The minimum direct gap of RbCl (rock salt) is to be brought to 4.65 eV, within 0.01 eV, by choosing the biaxial strain in the (001) plane. The calculations use PySCF with LDA. Relaxation of the crystal structures had been done with PBEsol before the present calculations. Calculations can be done at -3, -1.5, 0, +1.5 and +3 % and at no other setting.

The first value, obtained at 0 %, is 4.56 eV. This is too low, and one run does not show which way to go, so a second run is made at -1.5 %. It gives 4.63 eV.

The last step went the right way but not far enough, so the next run is at -3 %, further on. It gives 4.69 eV. The neighbouring settings -3 % and -1.5 % give results on either side of 4.65 eV, but neither lies within the tolerance. The closer of the two is -1.5 %, with 4.63 eV. A straight line between the two results reaches 4.65 eV at about -2.0 %.